# A screen of crystals of space group Cm that contain arsenic for a chosen Debye temperature

The aim is to find, among 9 crystals of space group Cm that contain arsenic, a crystal with a Debye temperature of 330.8 K, accepted within 6.0 K. Each candidate is calculated separately with MACE-MPA-0, using MACE.

Earlier calculations provide the mean nearest-neighbour distance for every candidate, as shown in the following table.

```
candidate   mean nearest-neighbour distance (Å)
Al6Sb5As                                 2.6165
In6Sb5As                                 2.8023
B6Sb5As                                  2.2273
Ga5SbAs4                                 2.5036
GaB5Sb3As3                               2.1742
Al5SbAs4                                 2.4891
Ga6Sb5As                                 2.6216
YAs3O8                                   1.8963
GaB5Sb5As                                2.2628
```

In earlier results for crystals of space group Cm that contain arsenic, the Debye temperature mostly falls as the mean nearest-neighbour distance rises, so that a larger mean nearest-neighbour distance goes with a lower Debye temperature. The candidates are chosen accordingly.

Starting with YAs3O8, the calculated Debye temperature is 533.4 K. Since the value is too high, a candidate with a larger mean nearest-neighbour distance is chosen next. This is Ga5SbAs4, whose mean nearest-neighbour distance is 2.5036 Å, and its result is 271.0 K. The last two results, joined by a straight line, meet the target at a mean nearest-neighbour distance of about 2.3652 Å. Of the remaining crystals, GaB5Sb5As (2.2628 Å) is closest. It gives 332.6 K. This value matches 330.8 K within the tolerance, so this crystal is the one that was looked for.